This section searches 8 crystals that contain gallium for a band gap of 3.95 eV, within 0.20 eV. Calculations are done individually with Quantum ESPRESSO 7.5, using PBE. Values of mean nearest-neighbour distance for each candidate, from earlier calculations, are listed below.

| candidate | structure | mean nearest-neighbour distance (Å) |
|---|---|---|
| GaIn2P3 | Cmc2_1 | 2.45 |
| Sc3GaN4 | Cmmm | 2.20 |
| NaGaSi2O6 | C2/c | 1.74 |
| Ga6AsP5 | P3m1 | 2.40 |
| GaInCo2Cu2 | P-6m2 | 2.45 |
| Ga3In2As3N2 | Imm2 | 2.32 |
| ScZn2Ga3O8 | R-3m | 2.02 |
| AlGa2As2N | I-4m2 | 2.27 |

The selection uses a trend from earlier results for crystals that contain gallium: where the mean nearest-neighbour distance is larger, the band gap is mostly smaller.

Ga6AsP5 is calculated first and gives 0.94 eV.

The result falls short of the target. The next candidate has a smaller mean nearest-neighbour distance: ScZn2Ga3O8 (2.02 Å), which gives 2.44 eV.

Since the value is below the target, NaGaSi2O6 is chosen next for its smaller mean nearest-neighbour distance of 1.74 Å. It yields 4.18 eV.

The search terminates here, after three runs, with no crystal found. The current results, read against the search rule, indicate a mean nearest-neighbour distance between 1.74 Å and 2.02 Å for the wanted crystal. No remaining candidate has a mean nearest-neighbour distance within these limits. The closest computed value was 4.18 eV, for NaGaSi2O6.